Matching a target maximum gap near the Fermi level within point defects in crystals that contain magnesium

The task is to find, among 11 point defects in crystals that contain magnesium, one with a maximum gap near the Fermi level of 3.011 eV within 0.070 eV. Each candidate is calculated in turn with r2SCAN+D4 in the unnamed plane-wave code.

For each candidate, earlier calculations provide the change in volume per atom:

```
candidate	crystal structure	defect	change in volume (%)
MgZn6Te7	R3m	Al-doped, cell of 42 atoms	1.03
MgZnH4O4	C2/m	Sb-doped, cell of 40 atoms	7.52
MgZnCd2S4	Pm	12.5% Cl	1.94
Mg2Si2AsP3	C2	16.7% S	1.38
Mg2ZnO3	P-3m1	In-doped, cell of 24 atoms	5.86
Mg2SiO4	spinel	Se-doped, cell of 28 atoms	8.07
MgZn4Te2Se3	Cm	16.7% As	-0.34
MgZn3O4	P3m1	N-doped, cell of 32 atoms	0.20
Mg2Zn3S5	R3m	Sb-doped, cell of 40 atoms	1.61
MgSiP2	I-42d	Ga-doped, cell of 64 atoms	0.41
MgSe	zinc blende	Bi-doped, cell of 54 atoms	1.36
```

Among point defects in crystals that contain magnesium, a larger change in volume per atom has mostly gone with a larger maximum gap near the Fermi level in earlier results, so the search uses this as a guide.

The first candidate is Mg2Si2AsP3 with 16.7% S, with a maximum gap near the Fermi level of 1.203 eV.

The result lies below the target, so Se-doped Mg2SiO4, whose change in volume per atom is larger at 8.07 %, is tried. It gives 2.971 eV.

This is the crystal that was looked for, so the search ends here.